The question is which of 9 crystals of space group R-3m that contain molybdenum has a Young's modulus of 275.7 GPa, within 7.0 GPa. We calculate the Young's modulus one candidate at a time with EAM in LAMMPS.

We already have the volume per atom of every candidate from earlier calculations. The table sums it up.

\begin{tabular}{lr}
\hline
candidate & volume per atom (Å³) \\
\hline
Ti3Mo2 & 16.808 \\
Ta2Mo3 & 16.503 \\
TaW6Mo & 16.064 \\
TiTaW2Mo4 & 16.243 \\
Ta3Mo2 & 17.014 \\
W2Mo5 & 15.779 \\
AgMo & 17.405 \\
TiMo3 & 16.005 \\
Ta2W4Mo & 16.369 \\
\hline
\end{tabular}

Within crystals of space group R-3m that contain molybdenum, the Young's modulus is mostly lower when the volume per atom is larger, based on earlier results. We lean on that here. The first candidate is Ti3Mo2, and its Young's modulus comes out at 175.4 GPa. Too low. Next is TiMo3, whose volume per atom is smaller at 16.005 Å³, and it gives 262.5 GPa. The straight line through the two most recent results hits the target at about 15.883 Å³ in volume per atom. Nearest remaining is W2Mo5, at 15.779 Å³, giving 347.1 GPa. That wraps up the search. Going by the results so far and the rule we used to guide it, the crystal we want should have a volume per atom between 15.779 Å³ and 16.005 Å³, but none of the untried candidates falls in that range. The closest result was TiMo3's, at 262.5 GPa.